### Finding the share of In replaced by Al at which In2O3 (C2/m) attains a chosen mean nearest-neighbour distance

At what share of In replaced by Al does In2O3 (C2/m) reach a mean nearest-neighbour distance of 1.848 Å, within 0.008 Å? I addressed this with a series of PBEsol calculations in VASP. Calculations can be carried out only at the following settings: 0, 25, 50, 75 and 100 %.

I started the search at 25 %, which gave 1.994 Å. The result is too high, but one point cannot show the direction of change, so I added a run at 0 %. This gave 2.090 Å. The last step moved the wrong way, so I next tried 75 %, on the other side, which gave 1.823 Å.

Because the target lies between what I obtained at 25 % and at 75 %, the intermediate setting 50 % came next, giving 1.843 Å. The result agrees with the target within the tolerance, and the search was complete after four runs. If I interpolate between the runs, I obtain about 49.2 % as the setting giving exactly 1.848 Å.

All runs described above are collected below in the order in which they were made.

| share replaced (%) | mean nearest-neighbour distance (Å) |
|---|---|
| 25 | 1.994 |
| 0 | 2.090 |
| 75 | 1.823 |
| 50 | 1.843 |